The aim here is to find the share of Al replaced by In at which AlN (zinc blende) has a Poisson's ratio of 0.299, to within 0.004, using PBEsol in the unnamed plane-wave code. Runs can be carried out at 0, 25, 50, 75 and 100 % but not in between or beyond these settings.

We start at 25 %, which gives 0.276. The value is below the target. One run alone cannot tell us the direction, so we try 50 % next and obtain 0.296. This meets the tolerance, and the search ends here, having taken two runs in total.